# Selection of a crystal by minimum direct gap from crystals that contain sulfur

To find which of 14 crystals that contain sulfur reaches a minimum direct gap of 2.51 eV to within 0.10 eV, candidates were calculated in turn using HSEsol as implemented in the unnamed code. The crystal structures used in these calculations had previously been relaxed with PBEsol. Each candidate's mean atomic mass, which is known in advance, appears in the following table.

| candidate | mean atomic mass (u) |
|---|---|
| Zr2HfSnS2O6 (Fmm2) | 53.3 |
| CdPbSeS (Pmm2) | 107.7 |
| Pb4Te2SeS (P2/m) | 149.4 |
| Zn4Se3S (R3m) | 66.3 |
| Cd4Hg2SeS5 (P3m1) | 90.8 |
| Ag5BiS4Cl2 (Amm2) | 79.0 |
| Mg2Zn3SeS4 (R3m) | 45.2 |
| Li3NbS4 (P-43m) | 30.2 |
| Zn3SeS2 (Imm2) | 56.5 |
| TiCdCu2S4 (I-42m) | 52.0 |
| GeSnSeS (R3m) | 75.6 |
| ZnPbS2 (R-3m) | 84.2 |
| MgCdSeS (Pmm2) | 61.9 |
| Mg4Se3S (R3m) | 45.8 |

Among crystals that contain sulfur, a higher mean atomic mass has in earlier results mostly gone with a smaller minimum direct gap, which served as a guide in choosing the next candidate. For Zr2HfSnS2O6, the first crystal calculated, the minimum direct gap is 3.15 eV. This is too high, so a crystal with a higher mean atomic mass is taken next: Zn4Se3S, with a mean atomic mass of 66.3 u. It gives 2.42 eV. This crystal is therefore the one that was sought, and the search ended there.